The task is to find the biaxial strain in the (010) plane at which BaSn2PbO6 (Pmm2) has a minimum direct gap of 2.375 eV. A result within 0.030 eV counts. We use PBEsol in VASP. We can only run the calculation at a fixed set of settings. These are -4.5, -3, -1.5 and 0 %.

Run one, at 0 %, gives 1.722 eV. We started at the extreme setting. The value was too low. So we can only move in one direction, and -1.5 % comes next. It gives 1.937 eV. A linear estimate from the last two runs puts the target near -4.6 %. We take the closest setting we have, -4.5 %. The result is 2.368 eV. This is close enough to the target of 2.375 eV. We stop here.